It is to be determined at which biaxial strain in its plane the maximum zone-centre phonon frequency without LO shift of TaS2 (single layer) reaches 355.57 cm⁻¹, within 0.80 cm⁻¹. This is answered by calculations with PET-MAD-S 1.6 in UPET. Runs are possible at the following settings only: 0, +0.8, +1.6 and +3.2 %.

A first calculation at 0 % yields 362.99 cm⁻¹.

Because the first run was placed at the end of the available range and its value was too high, the search is restricted to the settings on one side. The next run uses +0.8 %, and 356.05 cm⁻¹ is obtained.

The search therefore ends, the target of 355.57 cm⁻¹ having been reached within the tolerance after two runs.